Exercise: at which biaxial strain in the (110) plane does the in-plane stress of BaSnO3 (cubic perovskite) reach 2.829 GPa, within 0.700 GPa? We answer this with PBE calculations in GPAW. Consider only -2.4, -1.2, +1.2 and +2.4 %, since runs at any other setting are not possible here.

The run at +2.4 % returns 6.189 GPa. The current result is too high. It is known that more stretching needs more tensile stress. The search therefore moves to -1.2 %, which gives -3.666 GPa. Drawing a straight line through the last two results puts the target near +1.2 %. The closest setting available is +1.2 %. It gives 3.276 GPa. The result is within the tolerance of the target value, so no further run is needed. The search took three runs.